Target: a Fermi velocity of 2.08 ×10⁵ m/s, within 0.10 ×10⁵ m/s. Candidates: 14 crystals that contain titanium. Method: OFR2 in VASP, one calculation per candidate.

Each candidate's volume per atom is available from earlier work, summarised here:

\begin{tabular}{lrr}
\hline
candidate & structure & volume per atom (Å³) \\
\hline
ZrTi2N & Cmmm & 14.93 \\
Ti2AlC & R-3m & 13.79 \\
TiPd & Pmma & 15.19 \\
ZrTi2C & Cmmm & 15.70 \\
Zr2TiZn & P4/mmm & 19.11 \\
TiN & WC type & 9.71 \\
TiPd2Sn & Heusler & 16.30 \\
TiTe & WC type & 20.78 \\
Zr2TiAl & P4/mmm & 19.54 \\
Hf2TiN & Cmmm & 16.12 \\
TiS & NiAs type & 14.59 \\
TiAl3 & Cu3Au type & 15.33 \\
TiTe & NiAs type & 20.81 \\
ZrTiCN & R3m & 11.11 \\
\hline
\end{tabular}

In earlier results for crystals that contain titanium, a lower Fermi velocity mostly came with a larger volume per atom, so the volume per atom serves as a guide.

First up is TiS, which gives 2.67 ×10⁵ m/s.

The result is above the target. Moving to a larger volume per atom, we try Hf2TiN (16.12 Å³), which gives 3.07 ×10⁵ m/s.

Here the rule of thumb fails: Hf2TiN lands further from the target. Volume per atom is clearly only part of the picture. The search continues. Being too high, this calls for a candidate with a volume per atom that is larger. Zr2TiAl, at 19.54 Å³, gives 3.24 ×10⁵ m/s.

The value for Zr2TiAl drifted away from the target despite its volume per atom. So volume per atom is not all that matters, and the search carries on. Since the value exceeds the target, a crystal with a larger volume per atom is chosen next. This is TiTe (NiAs type), at 20.81 Å³, which gives 2.09 ×10⁵ m/s.

This is the crystal we were looking for, found after four runs.